# Search among films that contain iodine for a given electron affinity

The 14 candidates are films that contain iodine, and the aim is an electron affinity of 2.511 eV within 0.100 eV. Calculations use HSE06@PBE in GPAW, one candidate per run. A separate PBE relaxation preceded these calculations.

The candidates and their band gap, taken from earlier calculations:

```
candidate,crystal structure,film,band gap (eV)
RbNaHI(110),P4mm,9.2 Å,4.06
Cs6IClO2(11-20),P-6m2,8.1 Å,2.75
Na5I2Cl3(100),C2/m,6.1 Å,4.04
BiSI(010),Pnma,4.2 Å,2.62
CsTlI2(10-10),P-3m1,18.0 Å,3.55
Sr2IBrCl2(11-20),R3m,7.2 Å,4.65
Ca4AsPI2(010),C2/m,6.5 Å,1.36
Cs2SnI6(111),Fm-3m,7.0 Å,1.45
CaIF(11-20),P6_3/mmc,11.0 Å,4.72
LiGaAsI(11-20),R3m,6.2 Å,1.60
Rb2KI3(001),–,"11 Å, Rb at the surface",4.80
Li5H2I3(110),–,"11 Å, H at the surface",3.49
Li4ICl3(10-10),–,"14 Å, I at the surface",4.34
LiI(110),rock salt,12.8 Å,4.66
```

Earlier results for films that contain iodine show that those with a larger band gap mostly have a smaller electron affinity. This was used to guide the choice.

The search starts with Na5I2Cl3(100), for which an electron affinity of 2.354 eV is obtained. Since the last value falls short of the target, a candidate with a smaller band gap is chosen. CsTlI2(10-10) (3.55 eV) gives 2.515 eV. This crystal is the one sought, and the search ends.